The goal is an electron affinity of 4.8 eV, within 0.1 eV. The candidates are 8 films that contain phosphorus. We compute them one by one using PBE in VASP 6.6.1. Earlier calculations already give the band gap for each candidate. The table shows them.

| candidate | crystal structure | film | band gap (eV) |
|---|---|---|---|
| AlInP2(11-20) | R3m | 4.0 Å | 2.08 |
| Li3PS4(100) | I-42m | 14.0 Å | 2.01 |
| In4As2PN(010) | Cm | 6.2 Å | 0.63 |
| GaP(11-20) | – | 8 Å, P at the surface | 1.74 |
| In5As4P(11-20) | R3m | 8.7 Å | 0.86 |
| GaIn2SbP2(11-20) | P3m1 | 6.4 Å | 0.54 |
| Ge6P2N4O3(110) | – | 9 Å, P at the surface | 0.53 |
| Al2PN(11-20) | P3m1 | 5.2 Å | 1.42 |

Earlier results give us a hint for films that contain phosphorus. Those with a larger band gap mostly have a smaller electron affinity. We let this guide the choice. The search begins with GaP(11-20). Its electron affinity is 3.8 eV. The result is too low, so the next band gap should be smaller. GaIn2SbP2(11-20) has 0.54 eV. It gives 4.5 eV. That is too low. So we want a crystal whose band gap is smaller. We take Ge6P2N4O3(110), with a band gap of 0.53 eV. It gives 5.0 eV. Start with the rule that guided the search. Combined with our results, it says the band gap should lie between 0.53 eV and 0.54 eV. Then compare that with the candidates still untried. There is no overlap. The nearest we came was 5.0 eV, for Ge6P2N4O3(110). So we stop here without finding the crystal we wanted.